The search covers 11 crystals of four elements and seeks a band gap of 3.33 eV, within 0.10 eV, using r2SCAN in GPAW for one candidate after another. Before these calculations, a relaxation with PBEsol fixed the crystal structures. The table below gives the known mean atomic mass for all candidates.

```
candidate,structure,mean atomic mass (u)
Ti3TaCN3,P-6m2,47.32
ZrTiPb2O6,I4mm,64.95
Li2ZrMoO6,R3,29.70
AlGa4InN6,P3m1,42.06
SiGeSn2O8,C2,38.84
LiHgAs3O6,R3,48.03
Ga2Sb2As3P,Pm,79.84
ScIn3Cu4O8,P2/m,48.22
AlGa7Sb3As5,Pm,78.43
Zn2CdHgSe4,P3m1,94.96
MnCu2SnSe4,I-42m,77.08
```

For crystals of four elements, earlier results link a higher mean atomic mass to a smaller band gap in most cases. The choice of the next candidate follows this trend.

The search starts with Ga2Sb2As3P, whose band gap comes out at 1.00 eV. Too low. A candidate with a lower mean atomic mass follows, namely AlGa4InN6 at 42.06 u, and yields 1.35 eV. The value is too low, so Li2ZrMoO6, with a lower mean atomic mass of 29.70 u, comes next and gives 3.46 eV. That is too high, so the next candidate has a higher mean atomic mass: SiGeSn2O8, with a mean atomic mass of 38.84 u. It gives 3.29 eV. This matches the target of 3.33 eV, and the search ends after four runs.